A band gap of 0.73 eV is wanted, within 0.05 eV. The candidates are 11 crystals that contain phosphorus. Each is calculated in turn, with PBEsol in VASP. The crystal structures were relaxed beforehand with PBE. This is a different method.

The mean atomic mass is already known for each candidate. It is listed below.

```
candidate    structure  mean atomic mass (u)
AlInAsP            R3m                 61.92
NaSrP            P-62m                 47.19
Nb6AsP5             Cm                 65.60
Ba3ZnP2Te       P4/mmm                 95.27
Cd4Cu4AsP3       P-43m                 72.64
ZnCdP4            F222                 50.28
GaIn2AsP2         P4mm                 72.71
Mn3Pt3SbP2         P-6                103.75
CoWP              Pnma                 91.25
PdPBr       P2_12_12_1                 72.43
Al5As2P3           R3m                 37.77
```

Earlier results are available for crystals that contain phosphorus. They show that those with a higher mean atomic mass mostly have a smaller band gap, and the candidates are chosen accordingly. First, GaIn2AsP2 is calculated. The result is 0.00 eV. This is too low. So a crystal with a lower mean atomic mass is taken next: Al5As2P3, with 37.77 u. It gives 1.19 eV. By a linear estimate, a mean atomic mass of about 51.28 u is needed. The closest remaining candidate is ZnCdP4 (50.28 u). The result is 0.71 eV. This is the crystal that was looked for, and the search ends.